Target: a mean nearest-neighbour distance of 2.507 Å, within 0.020 Å. Candidates: 13 crystals that contain iron. Each is calculated in turn with PET-OMat-S in UPET.

The mean atomic mass of each candidate is already known:

| candidate | structure | mean atomic mass (u) |
|---|---|---|
| KFeTe2 | C2/c | 87.54 |
| LaMnFeGe2 | I-4m2 | 78.99 |
| Mg3FeS8 | R-3 | 32.10 |
| FeNi4Pt3 | I4/mmm | 109.48 |
| MnFe5 | P2/m | 55.69 |
| Fe5Ni4Pt3 | Pm | 91.60 |
| Fe3GeN | Cmcm | 50.83 |
| TiFe2Mo | P4/mmm | 63.88 |
| MnFeSb2O6 | R3 | 45.03 |
| Fe2Co3Pt | P-3m1 | 80.59 |
| Fe2CoNi2Pd3 | Amm2 | 75.91 |
| MnFeNi2P2 | Pmn2_1 | 48.35 |
| Cr2FeS4 | spinel | 41.15 |

Earlier results for crystals that contain iron show that those with a higher mean atomic mass mostly have a larger mean nearest-neighbour distance. This guides the choice of candidate.

1. The first candidate is Fe3GeN, with a mean nearest-neighbour distance of 2.011 Å.
2. Too low. Next comes FeNi4Pt3, with a higher mean atomic mass of 109.48 u. Result: 2.618 Å.
3. By a straight line through the two latest results, the target lies near a mean atomic mass of 98.75 u. Fe5Ni4Pt3, at 91.60 u, is nearest and gives 2.569 Å.
4. Linear estimate: a mean atomic mass of about 68.98 u. Nearest remaining candidate: TiFe2Mo, at 63.88 u. Result: 2.534 Å.
5. That is too high, so the next candidate has a lower mean atomic mass: MnFe5, at 55.69 u. It gives 2.434 Å.

The search for 2.507 Å ends without a match. Results so far and the search rule point to a mean atomic mass between 55.69 u and 63.88 u. None of the remaining candidates lies there. Of all five runs, the one for TiFe2Mo came closest, at 2.534 Å.